### Picking one of the crystals of space group P-62m by its Young's modulus

Which of 12 crystals of space group P-62m has a Young's modulus of 97.73 GPa, within 9.00 GPa? The Young's modulus is calculated with PET-OMat-S in UPET, one candidate at a time.

The volume per atom of each candidate is known from earlier calculations:

| candidate | volume per atom (Å³) |
|---|---|
| Ca3Ag3SbAs2 | 22.96 |
| Zr3Ag4Ge2 | 18.85 |
| AlAu5 | 17.48 |
| CuPdP | 13.72 |
| Cs3NbAl2Si3 | 34.26 |
| PdWSi | 14.55 |
| Ta6NiGe2 | 16.72 |
| Cu2PdRh3 | 13.73 |
| PdPtGe | 15.76 |
| Hf3As2S3 | 20.74 |
| Co9Rh2Ir | 11.91 |
| MnPdSi | 13.57 |

To choose among the candidates, we use what earlier results show for crystals of space group P-62m: a larger volume per atom mostly comes with a lower Young's modulus. For Ta6NiGe2, the first candidate, the result is 214.92 GPa. Above the target. Next is Ca3Ag3SbAs2, with a volume per atom of 22.96 Å³, which is larger. The calculation gives 79.61 GPa. A linear estimate through the last two points gives a volume per atom of about 22.12 Å³. The remaining crystal closest to that is Hf3As2S3, at 20.74 Å³. It comes out at 97.33 GPa. That matches the target 97.73 GPa within the tolerance, and the search ends after three runs.